# Screening crystals that contain tungsten by formation energy

We look for a crystal with a formation energy of -0.4751 eV/atom within 0.0800 eV/atom among 13 crystals that contain tungsten. Each candidate gets its own PBE calculation in the unnamed plane-wave code.

Earlier calculations give the mean nearest-neighbour distance of each candidate, as the following table lists.

| candidate | mean nearest-neighbour distance (Å) |
|---|---|
| AlWN2 (Cm) | 2.05 |
| Hf3WO8 (P-4m2) | 2.07 |
| Ti3WSi8 (Cm) | 2.50 |
| V2W (cubic Laves) | 2.62 |
| WMoSi3Ge (Amm2) | 2.62 |
| VWO5 (Amm2) | 1.88 |
| W2MoSi4Ge2 (Imm2) | 2.61 |
| Ta3W4 (R3) | 2.76 |
| CoWSi2 (P4/mmm) | 2.55 |
| HfW3O8 (P2/m) | 2.00 |
| WMo3N4 (P2/m) | 2.18 |
| WBiSb (Pmn2_1) | 2.74 |
| WSi2 (P6_422) | 2.58 |

Earlier results for crystals that contain tungsten show that those with a larger mean nearest-neighbour distance mostly have a higher formation energy. We use this to guide the choice.

V2W comes first. Its formation energy is -0.0467 eV/atom.

Since the value is too high, we choose Ti3WSi8, with a smaller mean nearest-neighbour distance of 2.50 Å, and obtain -0.4043 eV/atom.

The result satisfies the target -0.4751 eV/atom, so the search ends here. It takes two runs.